# Tuning the lattice parameter c of H3CF (P2_1/c) by pressure

This study addressed the pressure required for a lattice parameter c of 6.421 Å in H3CF (P2_1/c), within 0.020 Å. The lattice parameter c was calculated with HSE06+D3 using VASP. Only the settings 0, 0.5, 1 and 1.5 GPa were available for the calculations.

The starting point was 0 GPa, with a result of 6.785 Å.
Because pressure usually shortens the lattice parameters and the last result was too high, the search proceeded to 0.5 GPa. This run gave 6.584 Å.
A straight line through the last two runs reached the target at about 0.91 GPa. The nearest available setting, 1 GPa, gave 6.489 Å.
A linear estimate based on the last two runs gave about 1.36 GPa, and the next calculation was made at the nearest setting, 1.5 GPa. It gave 6.410 Å.
With this value within the tolerance, the search ended.